I am looking for a crystal among 10 crystals of four elements whose maximum zone-centre phonon frequency without LO shift is 402 cm⁻¹, give or take 20 cm⁻¹. Each candidate is calculated separately with PET-OMat-S in UPET.

The table below lists the mean nearest-neighbour distance of each candidate from earlier calculations.

```
candidate,mean nearest-neighbour distance (Å)
HfNbVO6 (Cm),2.003
ZrHfGe2O8 (P422),1.874
Li4InAuPb2 (R-3m),2.842
LiCuPO4 (R-3),1.667
TiNbMn2O8 (Cmmm),1.957
Y2CuSnS6 (P-6m2),2.482
Al4CoNiRh2 (P4/mmm),2.542
LaMnCoGe2 (I-4m2),2.587
Ag4SiGeS6 (P1),2.288
LaYTi2O6 (P4/mmm),2.124
```

Earlier results for crystals of four elements show that those with a larger mean nearest-neighbour distance mostly have a lower maximum zone-centre phonon frequency without LO shift. This relation guides the choice among the candidates. Starting with HfNbVO6, I obtain a maximum zone-centre phonon frequency without LO shift of 773 cm⁻¹. Since the result is above the target, I picked a crystal with a larger mean nearest-neighbour distance: Al4CoNiRh2, at 2.542 Å. It gives 416 cm⁻¹. This crystal meets the criterion, so I stopped after two runs.